### The biaxial strain in the (001) plane that gives NaYBi6 (P4/mmm) a chosen mean nearest-neighbour distance

For NaYBi6 (P4/mmm), the mean nearest-neighbour distance depends on biaxial strain in the (001) plane. The aim is a value of 3.421 Å, within 0.005 Å. The calculations are done with PET-OMAD-S in UPET. The settings at which a calculation may be performed are restricted to -3, -2, -1 and 0 %.

At -2 %, the first run yields 3.384 Å. So far the result was too low. It is known that stretching a crystal usually moves its atoms apart. That pointed to -1 % as the next setting. The run gave 3.419 Å. This result is within the tolerance. In total the search used two runs.